Which biaxial strain in the (001) plane gives Si2Ge3SnN8 (Pm) a density of 4.694 g/cm³, to within 0.008 g/cm³? This is determined by calculations with PBEsol in VASP. Runs are possible at 0, +1, +2 and +3 % only.

The search begins at +1 %, which gives 4.809 g/cm³.

Value too high. The correction follows from the fact that stretching a crystal usually lowers its density, so +3 % is run next and gives 4.699 g/cm³. This matches the target within tolerance. Two runs in total.